**Biaxial strain in the (100) plane needed for Si3Ge (P-4m2) to reach a target density**

For Si3Ge (P-4m2), the biaxial strain in the (100) plane was sought at which the density equalled 3.11 g/cm³ to within 0.01 g/cm³. All runs used PBEsol in Quantum ESPRESSO 7.5. The available runs covered -1, 0, +1 and +2 %, and nothing in between or beyond.

The search started at 0 %, which gave 3.16 g/cm³. Because stretching a crystal usually lowers its density, and because the value so far was too high, the search continued with +1 %. This run gave 3.11 g/cm³. The tolerance was met, and the search ended here.